At which pressure does the mean nearest-neighbour distance of SnSe2 (CdI2 type) come to 2.716 Å, within 0.001 Å? Calculations with PBE+D3(BJ) in GPAW 26.7.0 give the answer. Calculations are available only at the following settings: 0, 1, 2 and 4 GPa.

We start at 0 GPa, which gives 2.727 Å. We know that pressure usually brings the atoms closer together. With the value too high, the next run uses 2 GPa and gives 2.712 Å. The last two runs, joined by a straight line, point to about 1.5 GPa. The nearest available setting is 1 GPa. It gives 2.719 Å. No setting reaches the target. The neighbouring settings 1 GPa and 2 GPa give results on either side of 2.716 Å, but neither is within the tolerance. The closer one is 1 GPa, with 2.719 Å. A straight line between the two results reaches 2.716 Å at about 1.4 GPa.

The following table gathers the runs discussed above and keeps the order in which they were made.

| pressure (GPa) | mean nearest-neighbour distance (Å) |
|---|---|
| 0 | 2.727 |
| 2 | 2.712 |
| 1 | 2.719 |